Which crystal has a mean nearest-neighbour distance of 2.65 Å, within 0.01 Å? There are 9 crystals that contain indium to choose from. We calculate the mean nearest-neighbour distance for one at a time, with PBE+D3(BJ) in CP2K. Each candidate comes with a known mean atomic mass, shown in the table.

| candidate | mean atomic mass (u) |
|---|---|
| Ga2In4As5N (C2) | 82.28 |
| GaIn3Se4 (Pm) | 91.26 |
| In3Sb2As (P3m1) | 110.48 |
| In5Sb3AsP (R3m) | 104.53 |
| InAs (zinc blende) | 94.87 |
| GaIn2As3 (Imm2) | 87.35 |
| Ga2In5As6N (R3m) | 84.08 |
| InCuO (C2/c) | 64.79 |
| Ga2In2Bi3As (R3m) | 133.87 |

What do earlier results tell us? For crystals that contain indium, the mean nearest-neighbour distance is mostly larger when the mean atomic mass is higher. We pick candidates with this in mind.

Start with Ga2In4As5N. Its mean nearest-neighbour distance is 2.39 Å. This is too low. So we pick a crystal with a higher mean atomic mass: In5Sb3AsP, with 104.53 u. It gives 2.70 Å. By a linear estimate, the target needs a mean atomic mass of about 100.94 u. The nearest crystal left is InAs, with 94.87 u. Its value is 2.65 Å. This crystal meets the target of 2.65 Å. We stop after three runs.